Transverse strain of AlPtMo6 (P-4m2) as a function of strain along [100] under uniaxial stress

We determine, with PBEsol in VASP 6.6.1, the strain along [100] under uniaxial stress at which AlPtMo6 (P-4m2) attains a transverse strain of 0.789 % to within 0.070 %. The accessible settings are restricted to -3, -1.5, +1.5 and +3 %.

We begin at +3 % and obtain -0.662 %. The result so far is too low. Given that a crystal that is stretched in one direction usually shrinks across it, +1.5 % is run next and yields -0.333 %. A linear estimate from the last two runs points to about -3.6 %. We run the nearest setting, -3 %, and obtain 0.748 %. With this result within tolerance, the search for 0.789 % ends.